Searching crystals of four elements for a target volume per atom

Using SevenNet with SevenNet-0+D3(BJ), we calculate the volume per atom of 15 crystals of four elements one at a time, until one reaches 10.3 Å³ within 0.8 Å³. Each candidate's mean atomic mass is known beforehand and given below.

| candidate | mean atomic mass (u) |
|---|---|
| LaYGeI2 (R3m) | 111 |
| Li2AlGaO4 (C222_1) | 22 |
| Ba2TiSnO6 (Fm-3m) | 54 |
| ZrHfTi2O8 (Pmmm) | 41 |
| Hf2SiGeO8 (Imm2) | 49 |
| Sc2ZrGeO7 (Cmc2_1) | 33 |
| KSn2BiO6 (Amm2) | 58 |
| BiSbTe2S (R3m) | 124 |
| Ga3InSe2S2 (Pm) | 68 |
| RbLiBi2O6 (R32) | 61 |
| Zn3CdSe2S2 (Cmm2) | 66 |
| Li2SiGeO5 (Cc) | 22 |
| BaSrTl4O4 (P2/m) | 111 |
| AlGaSbN3 (Cc) | 43 |
| Al5InAs3P3 (P1) | 47 |

The choice is guided by earlier results for crystals of four elements: where the mean atomic mass is higher, the volume per atom is mostly larger as well.

The first candidate is Ga3InSe2S2, with a volume per atom of 24.6 Å³.

With the result too high, we turn to Li2AlGaO4, which has a lower mean atomic mass (22 u). Result: 10.9 Å³.

The search is therefore over: this crystal meets 10.3 Å³.